Goal: a volume per atom of 23.735 Å³ for Si3Sn (P-4m2), within 0.050 Å³, by choosing the biaxial strain in the (001) plane. Method: PBE, run in CP2K. Runs are available only at -1.6, -0.8, 0, +0.8 and +1.6 %.

We begin at 0 %. The result is 23.948 Å³.

At this point the value is too high. A known fact helps here: stretching a crystal usually gives it more volume. It points the search toward −1.6 %. The value for −1.6 % is 23.470 Å³.

Draw a straight line through the last two results. It meets the target near −0.71 %. We run the nearest setting, −0.8 %, and get 23.710 Å³.

This falls within the tolerance. No further runs are needed.